**Locating a target effective electron mass among crystals that contain niobium**

Calculations with PBEsol in Quantum ESPRESSO are made for one candidate at a time, to find which of 11 crystals that contain niobium has an effective electron mass of 1.050 mₑ within 0.090 mₑ. Earlier calculations give the following values of the band gap for the candidates.

| candidate | structure | band gap (eV) |
|---|---|---|
| NaLiNb2O6 | R3m | 2.53 |
| NbAlO4 | P-42_1m | 2.71 |
| NbCu3Se4 | P-43m | 1.33 |
| Sc2TaNbO8 | P2 | 3.72 |
| NbRhSi | half-Heusler | 0.43 |
| Sc2TaNbO8 | P1 | 2.75 |
| TaNb2VO10 | Amm2 | 1.85 |
| Nb2GeO6 | R3 | 1.99 |
| NbRhPb | half-Heusler | 0.80 |
| K2TaNbO6 | Fm-3m | 1.81 |
| SrLi2Nb2O7 | I4/mmm | 1.58 |

Earlier results for crystals that contain niobium indicate that a larger band gap mostly comes with a larger effective electron mass, and the candidates are chosen with this in mind.

The search starts with Nb2GeO6, giving 2.789 mₑ.

The result exceeds the target, and a candidate with a smaller band gap is therefore chosen, namely NbRhSi (0.43 eV). It yields 0.171 mₑ.

A band gap of about 0.95 eV is estimated for the target by a straight line through the last two points. NbRhPb, with 0.80 eV, comes nearest and yields 0.207 mₑ.

Too low a value is obtained, so the search moves to a larger band gap. For SrLi2Nb2O7, with 1.58 eV, the result is 0.409 mₑ.

This is too low, so a crystal with a larger band gap is taken next: TaNb2VO10, with 1.85 eV. It gives 1.075 mₑ.

With 1.075 mₑ, TaNb2VO10 lies within the tolerance, and the search is completed after five runs.